I sought, among 9 crystals of 5 elements, a crystal with a formation energy of −0.97 eV/atom within 0.05 eV/atom. The formation energy was computed with PBE+D3(BJ) in the unnamed plane-wave code, one candidate at a time. From earlier calculations, the mean nearest-neighbour distance of each candidate is already known. I list these values in the following table.

```
candidate      structure  mean nearest-neighbour distance (Å)
AlGa3In4Se6S2       P3m1                                 2.54
As4Se2S2Br3Cl         Pm                                 2.51
TaNbWSe5S             Cm                                 2.52
Sr2CdFe2Sb2O8     I4/mmm                                 2.11
VWMo2TeO7             Cm                                 2.06
VWMo2SO7              Cm                                 2.03
VWMo2SeO7             Cm                                 2.04
Hf2TiWSe3S5           Pm                                 2.49
TiVW2Te3S5            Cm                                 2.46
```

Earlier results for crystals of 5 elements show that those with a larger mean nearest-neighbour distance mostly have a higher formation energy. I use this to guide the choice of the next candidate.

For VWMo2TeO7, the first candidate, I obtain −1.68 eV/atom. As the value is too low, I went on to TiVW2Te3S5, whose mean nearest-neighbour distance of 2.46 Å is larger. The calculation gives −0.72 eV/atom. This is too high, so I turned to a crystal with a smaller mean nearest-neighbour distance: Sr2CdFe2Sb2O8, whose mean nearest-neighbour distance is 2.11 Å. It gives −1.54 eV/atom. In all, I made three runs in this search. On the evidence of those runs and of the rule by which candidates were chosen, the crystal I was seeking should have a mean nearest-neighbour distance between 2.11 Å and 2.46 Å, but no candidate left untried lies in that interval. The closest value among my results was −0.72 eV/atom, obtained for TiVW2Te3S5.